The aim is to locate the biaxial strain in its plane for which GaInSeS (single layer) has a minimum direct gap of 2.450 eV, accurate to 0.004 eV, and VASP calculations at the HSE06 level serve this purpose. All crystals were first relaxed at the LDA level, and these structures were then used throughout. Calculations are available only at -1.5, 0, +1.5 and +3 %, so the answer has to be drawn from these settings.

A calculation at +1.5 % provides the starting value of 2.438 eV.

Being too low, the value calls for a second run to find the direction, and at -1.5 % this yields 2.475 eV.

Drawing a straight line through the last two points suggests roughly +0.5 %, so the run is made at the nearest setting, 0 %, which yields 2.460 eV.

The search ended without a suitable setting. The target of 2.450 eV lies between the results for 0 % and +1.5 %, which are neighbours among the available settings, but neither falls within the tolerance. The closer of the two is 0 %, with 2.460 eV, and a straight line between the two results reaches the target at about +0.7 %.